Using PBEsol in the unnamed plane-wave code, we look for a crystal with a width of the top valence band of 0.8 eV, within 0.1 eV, among 11 crystals that contain silver. The candidates are calculated one by one.

For each candidate, the shortest interatomic distance is known from earlier calculations, as shown in the table.

| candidate | structure | shortest distance (Å) |
|---|---|---|
| Rb2InAgCl6 | Fm-3m | 2.521 |
| AgI | zinc blende | 2.793 |
| Cs2AgBiBr6 | Fm-3m | 2.752 |
| AgNbO3 | cubic perovskite | 1.975 |
| TaAgO3 | R-3c | 1.990 |
| RhAgO2 | R-3m | 2.027 |
| Ag2S | Cmcm | 2.392 |
| GaAgSe2 | chalcopyrite | 2.426 |
| CoAgO2 | P6_3/mmc | 1.904 |
| CrAgSe2 | R3m | 2.489 |
| AgCl | rock salt | 2.724 |

Among crystals that contain silver, earlier results show the width of the top valence band mostly rising with the shortest interatomic distance: a larger shortest interatomic distance usually means a larger width of the top valence band. This guides the search. We start with Ag2S. Its width of the top valence band is 1.5 eV. Since we are above the target, we move to a smaller shortest interatomic distance and try RhAgO2, with a shortest interatomic distance of 2.027 Å. This gives 1.1 eV. Too high. Next is CoAgO2, whose shortest interatomic distance is smaller, at 1.904 Å. Its result is 0.8 eV. This lies within the tolerance of the target, so we have found our crystal.